Locating the biaxial strain in the (001) plane at which VWSi4 (C2/m) reaches the wanted mean nearest-neighbour distance

This search fixes the biaxial strain in the (001) plane for which VWSi4 (C2/m) reaches a mean nearest-neighbour distance of 2.5711 Å, give or take 0.0005 Å. Calculations: MACE-MPA-0, MACE. The only settings we can calculate are 0, +1, +2 and +3 %.

First run at 0 %: 2.5666 Å. The current value is too low. Because stretching a crystal usually moves its atoms apart, the search continues with +2 % and gets 2.5738 Å.

A straight line through the last two runs reaches the target at about +1.2 %. The nearest available setting is +1 %, and it gives 2.5712 Å. The result falls within the tolerance, and the search ends.

The following table collects the runs above in chronological order.

| strain (%) | mean nearest-neighbour distance (Å) |
|---|---|
| 0 | 2.5666 |
| 2 | 2.5738 |
| 1 | 2.5712 |